We look for the strain along [11-20] under uniaxial stress that gives SnS2 (CdI2 type) a band gap of 1.22 eV, to within 0.01 eV, using PBE+rVV10L in VASP. The only settings we can calculate are -3, -2, -1 and 0 %.

Starting point 0 %. Result: 1.40 eV. The value from the first run, at an end of the range, is too high. The search therefore continues on the remaining side with -1 %, and the result is 1.39 eV. Still short of the target after a step in the right direction. A run further on, at -2 %, gives 1.31 eV. Drawing a straight line through the last two points puts the target near -3.1 %. At -3 %, the nearest option, we obtain 1.22 eV. That is within the tolerance. The search takes four runs in total.